## Screening crystals that contain platinum by maximum zone-centre phonon frequency without LO shift

Question: which of 12 crystals that contain platinum has a maximum zone-centre phonon frequency without LO shift of 240.9 cm⁻¹, within 7.0 cm⁻¹? We calculate the maximum zone-centre phonon frequency without LO shift with r2SCAN in the unnamed plane-wave code, one candidate at a time.

From earlier calculations, the mean nearest-neighbour distance of each candidate is already known:

| candidate | mean nearest-neighbour distance (Å) |
|---|---|
| LuPtSb (half-Heusler) | 2.81 |
| Fe2PtSi (F-43m) | 2.55 |
| ZnPt (WC type) | 2.63 |
| Au3Pt2 (R-3m) | 2.84 |
| Pt2BC2 (I4/mmm) | 1.73 |
| Ti2VPt (Heusler) | 2.70 |
| FePt (P4/mmm) | 2.68 |
| AgPt3 (Cu3Au type) | 2.81 |
| InAuPtSn (P3m1) | 2.74 |
| CuPtIrRu (P3m1) | 2.63 |
| Al6CuPt2 (I4/mmm) | 2.52 |
| ThPt3 (Cu3Au type) | 2.98 |

The choice is guided by earlier results for crystals that contain platinum, in which a larger mean nearest-neighbour distance mostly meant a lower maximum zone-centre phonon frequency without LO shift.

Starting with CuPtIrRu, we get a maximum zone-centre phonon frequency without LO shift of 258.8 cm⁻¹. Too high, so we go to a larger mean nearest-neighbour distance: FePt (2.68 Å), which gives 239.9 cm⁻¹. That fits, so the search stops with this crystal after two runs.